Calculations with PBE, performed in the unnamed code, were used to establish at which strain along [001] under uniaxial stress the volume per atom of Si3SnO8 (Pmm2) came to 9.22 Å³ within a tolerance of 0.01 Å³. Runs were possible only at the following settings: -2, -1, 0, +1 and +2 %.

The first run, at 0 %, gave 9.17 Å³. The current value was too low, and because stretching a crystal usually gives it more volume, the search turned to the side this implied. At +2 % the result was 9.22 Å³. This met the target of 9.22 Å³ within the tolerance, and no further runs were made.